Calculations with PBEsol+SOC in Quantum ESPRESSO 7.5 were used to find the biaxial strain in the (001) plane that brought the volume per atom of CsCl (rock salt) to 39.41 Å³, within 0.10 Å³. Runs were possible only at -2, -1, 0, +1 and +2 %.

The series began at 0 %, with a result of 40.81 Å³. The value so far was too high. Since stretching a crystal usually gives it more volume, the next run used -1 %, on the side this pointed to, and gave 40.12 Å³. The last two results, joined by a straight line, put the target near -2.0 %. The next run was at -2 %, the closest available, and gave 39.44 Å³. This result was close enough to the target of 39.41 Å³, within the tolerance, and the search was finished.